The pressure at which the band gap of KLiNb2O6 (R32) reaches 1.93 eV, within 0.01 eV, was determined by calculations with LDA in SIESTA 5.4.2. All structures used here had first been relaxed with PBEsol. Only 0, 4, 8 and 16 GPa are available as settings for these runs.

First, a run at 16 GPa was made, giving 2.00 eV.

Since the first run already used an extreme setting and its value came out too high, the search could only continue in one direction. The next run was made at 8 GPa, which gave 1.93 eV.

This agrees with the target of 1.93 eV within the tolerance. In total, two runs were made.